Which of 8 crystals with the Heusler structure has a maximum zone-centre phonon frequency without LO shift of 123.22 cm⁻¹, to within 8.00 cm⁻¹? Calculations with optB88-vdW in VASP, one candidate at a time, answer this. Earlier calculations give the following mean nearest-neighbour distances for the candidates.

| candidate | mean nearest-neighbour distance (Å) |
|---|---|
| TiNbAl2 | 2.776 |
| TaW2Mo | 2.776 |
| Al2CoNi | 2.486 |
| Ca2AuAs | 3.125 |
| LiRh2As | 2.575 |
| Mg2AuAs | 2.905 |
| Ba2AuAs | 3.447 |
| TiNbMo2 | 2.767 |

Previous results for crystals with the Heusler structure point to a trend: a larger mean nearest-neighbour distance mostly comes with a lower maximum zone-centre phonon frequency without LO shift. The search follows this trend. A first calculation, for TiNbMo2, yields a maximum zone-centre phonon frequency without LO shift of 261.31 cm⁻¹. Too high, then, so we look for a larger mean nearest-neighbour distance and pick Ca2AuAs (3.125 Å). The result is 189.93 cm⁻¹. Since the value is too high, a crystal with a larger mean nearest-neighbour distance comes next. That is Ba2AuAs, at 3.447 Å, and it yields 105.33 cm⁻¹. We have stopped the search here. The closest value we found was 105.33 cm⁻¹, for Ba2AuAs, whereas the results to date and the guiding rule put the mean nearest-neighbour distance of the wanted crystal between 3.125 Å and 3.447 Å. None of the candidates not yet tried lies within that window.